Search among 9 crystals that contain tin for a formation energy of -0.306 eV/atom, tolerance 0.030 eV/atom. Each candidate run separately with PBE+D3(BJ) in VASP.

Each candidate already has a calculated volume per atom. The values are below.

```
candidate             volume per atom (Å³)
NbWSn2S8 (P3m1)                     19.869
SiSnSe4 (P-3m1)                     23.223
VSnSe2S2 (P3m1)                     21.087
HfNbSnS6 (P3m1)                     20.742
HfSn2SeS5 (Cm)                      22.903
HfNbSn2Se8 (Cm)                     24.501
SnO (Cmc2_1)                        17.510
Pt4Sn4Te7SeS8 (P3m1)                22.732
GeSnSe4 (P-3m1)                     23.700
```

We pick using a trend seen before in crystals that contain tin. Those with a larger volume per atom mostly have a higher formation energy. The trend is not assumed beyond crystals that contain tin. First calculation, NbWSn2S8: -0.571 eV/atom. Under target, so larger volume per atom next. Candidate VSnSe2S2, volume per atom 21.087 Å³. Result: -0.540 eV/atom. Too low a result points to a larger volume per atom, and Pt4Sn4Te7SeS8, at 22.732 Å³, is calculated next, yielding -0.297 eV/atom. This is the one. We stop here.